There are 16 crystals that contain phosphorus. We need one with a band gap of 0.67 eV within 0.06 eV. Each candidate is run separately with LDA in GPAW 26.7.0. Before these calculations, the structures were relaxed with r2SCAN.

Known mean atomic mass for all candidates:

| candidate | structure | mean atomic mass (u) |
|---|---|---|
| KCuP | P6_3/mmc | 44.5 |
| Al5GaSbAs3P2 | Cm | 51.1 |
| Ga3In3Sb5P | Pm | 99.5 |
| Li3P | P6_3/mmc | 12.9 |
| AlGaInP3 | Cm | 50.7 |
| Al2GaSbP2 | Imm2 | 51.2 |
| Al2BP3 | I-4m2 | 26.3 |
| Sc2In2P3F3 | C2 | 46.9 |
| Ga4As3P | Cm | 66.8 |
| GaIn2BiP2 | P3m1 | 95.0 |
| GaIn2P3 | P3m1 | 65.4 |
| Na6SbPTe8 | Amm2 | 82.0 |
| HfNi4P2 | P4_2/mnm | 67.9 |
| Al5InP6 | Cm | 36.3 |
| MgZnPI | Pmm2 | 61.9 |
| Ga3In3As5P | Pmm2 | 79.9 |

The choice follows a trend seen in earlier results. For crystals that contain phosphorus, those with a higher mean atomic mass mostly have a smaller band gap.

Run 1 is Ga4As3P. The band gap comes out at 0.60 eV. Too low. We choose GaIn2P3, with a lower mean atomic mass of 65.4 u. It gives 0.40 eV. GaIn2P3 breaks the rule of thumb. Its result is further from the target, so the mean atomic mass alone is not enough. The search continues. To bring the value up, the next candidate needs a lower mean atomic mass. That is Al2GaSbP2, with 51.2 u, which gives 0.67 eV. The target was 0.67 eV. This crystal meets it, so the search stops.